## Matching a required density within crystals that contain manganese

Goal: among 11 crystals that contain manganese, find one with a density of 6.5 g/cm³ within 0.2 g/cm³. The density is computed with PBE in GPAW for one candidate after another. The mean atomic mass is already known for every candidate and is listed below.

```
candidate   structure  mean atomic mass (u)
MnFe4Co3         Cmmm                  56.9
MnGe            P2_13                  63.8
MnCoS2           R-3m                  44.5
TiMnO3            R-3                  30.2
MnPd           P4/mmm                  80.7
MnAuAs         P4/nmm                 108.9
MnCu2            Pnma                  60.7
MnZnSe2           R3m                  69.6
MnNi3      Cu3Au type                  57.8
MnB              Pnma                  32.9
MnGaPtRu        F-43m                 105.2
```

I picked the candidate using earlier results for crystals that contain manganese, where the density is mostly higher when the mean atomic mass is higher.

First run: MnNi3, giving 8.5 g/cm³. That is too high, so the next candidate should have a lower mean atomic mass. I chose MnB, whose mean atomic mass is 32.9 u. It gives 6.5 g/cm³. That is within tolerance of the target, so this is the crystal the search was for.